The aim of this experiment is to find the biaxial strain in its plane at which GeSb2Te2Se2 (single layer) has a film height of 10.36 Å, with a tolerance of 0.02 Å. The runs use PBEsol in GPAW 26.7.0. We can perform runs at 0, +1.2, +2.4 and +3.6 %, but at no other settings.

We begin at +3.6 %, which yields 10.25 Å.
At the outer end of the range, the first run fell short of the target. This leaves one direction open, and the protocol continues with +1.2 %. The value obtained there is 10.49 Å.
A linear estimate from the last two points puts the target near +2.5 %, so the run is made at +2.4 %, the closest setting available, and gives 10.37 Å.
This value satisfies the tolerance, so the protocol stops at this point.